At which biaxial strain in the (010) plane does the strain normal to the plane of CdSn5S6 (Pm) reach 1.0 %, within 0.1 %? We answer this with rVV10 calculations in the unnamed code. Only the settings -1.5, -0.75, +0.75 and +1.5 % are available for runs.

The first run, at -0.75 %, gives 0.5 %. The value is too low. Since a crystal that is stretched in a plane usually gets thinner across it, the next setting to try is -1.5 %, which gives 1.0 %. This is within the tolerance, so the search stops here.